For HfTi3C2N2 (Pmmm), we search for the biaxial strain in the (001) plane that gives a mean nearest-neighbour distance of 2.147 Å within 0.001 Å. The runs use PBEsol in SIESTA. Calculations are available only at -1, -0.5, 0, +0.5 and +1 %.

We start at 0 %. This gives 2.142 Å.

Because stretching a crystal usually moves its atoms apart, a result that is too low points to +1 %. That setting gives 2.153 Å.

A straight line through the last two runs reaches the target at about +0.45 %. The nearest available setting is +0.5 %. It gives 2.147 Å.

It matches the target of 2.147 Å within the tolerance. No further runs are needed.

All runs described above are listed below in order.

```
strain (%)  mean nearest-neighbour distance (Å)
0                                         2.142
1                                         2.153
0.5                                       2.147
```